Finding the pressure that gives ZrHfSe2O2 (Pmm2) a set maximum zone-centre phonon frequency without LO shift

We calculate the maximum zone-centre phonon frequency without LO shift of ZrHfSe2O2 (Pmm2) with PBEsol in VASP at several values of the pressure until it equals 507.9 cm⁻¹ within 5.0 cm⁻¹. Runs are possible only at 0, 2, 4, 6 and 8 GPa.

A first run at 6 GPa yields 543.9 cm⁻¹. Too high, so a probe at 4 GPa follows and gives 522.8 cm⁻¹. Drawing a straight line through the last two results gives roughly 2.6 GPa. The closest setting, 2 GPa, yields 499.6 cm⁻¹. Result: no setting found. 507.9 cm⁻¹ falls between the values for 2 GPa and 4 GPa. Closest: 2 GPa (499.6 cm⁻¹). Straight-line estimate: about 2.7 GPa.